Finding a target minimum direct gap among crystals that contain silicon

Goal: among 12 crystals that contain silicon, find one with a minimum direct gap of 2.194 eV within 0.200 eV. Each candidate is calculated in turn with LDA (VWN) using FLEUR. Structures used here were relaxed beforehand with PBE.

The table below lists the mean atomic mass of each candidate, which is already known.

```
candidate    structure  mean atomic mass (u)
BaAlSiH           P3m1                  48.4
SiGe          wurtzite                  50.4
CrSi2           P6_422                  36.1
Mg2TiSiO6           R3                  22.1
Si3C5            P-43m                  18.0
RuSi             P2_13                  64.6
TiSiC2             R3m                  25.0
HfSi2SnO8         Immm                  40.1
Si2N2O          Cmc2_1                  20.0
SiC        zinc blende                  20.0
Si3N4           P6_3/m                  20.0
ZrSiO4            Cmmm                  30.6
```

For crystals that contain silicon, a higher mean atomic mass has mostly gone with a smaller minimum direct gap in earlier results. The choice is guided by that. With Si3N4 as the starting point, the result is 4.287 eV. Above target, so the search moves to a higher mean atomic mass: HfSi2SnO8 at 40.1 u gives 2.203 eV. That matches the target of 2.194 eV, so this is the crystal the search was looking for. Total: two runs.